### In8SiGeO16 (P-1): finding the pressure that gives the wanted band gap

At which pressure does the band gap of In8SiGeO16 (P-1) come to 2.779 eV, within 0.010 eV? We run HSE06@PBE calculations in GPAW 26.7.0 to find out. The crystal structures come from an earlier relaxation with PBEsol. We restrict the search to 0, 2, 4 and 6 GPa, since the setup allows runs at these settings only.

At 0 GPa, the first calculation yields 2.658 eV. Because the first run starts at the end of the available range and falls short of the target, the search continues only on the remaining side. Setting 4 GPa follows and yields 2.806 eV. The next run, at 2 GPa, lies between 0 GPa and 4 GPa, whose results enclose the target. It gives 2.740 eV. The target of 2.779 eV lies between the results for 2 GPa and 4 GPa, two neighbouring settings, but neither result falls within the tolerance. The closest is 4 GPa, with 2.806 eV. A straight line between the two results reaches the target at about 3.2 GPa.